### Determination of the pressure at which Ti3NiSi4 (Pm) attains a target lattice parameter a

For Ti3NiSi4 (Pm), the pressure giving a lattice parameter a of 4.8973 Å, with a tolerance of 0.0020 Å, was searched for. The calculations were carried out at the PBEsol level using VASP. Calculations can be performed only at the following settings: 0, 2.5, 5 and 7.5 GPa.

The starting point was 0 GPa, for which 4.9401 Å was found.

A value that is too high has been obtained up to this point. Since pressure usually shortens the lattice parameters, the setting 2.5 GPa is selected next, and the result is 4.9298 Å.

The direction of the last step was correct, but a larger change was required. At 7.5 GPa, 4.8979 Å was obtained.

This lies within the tolerance, and the search is ended.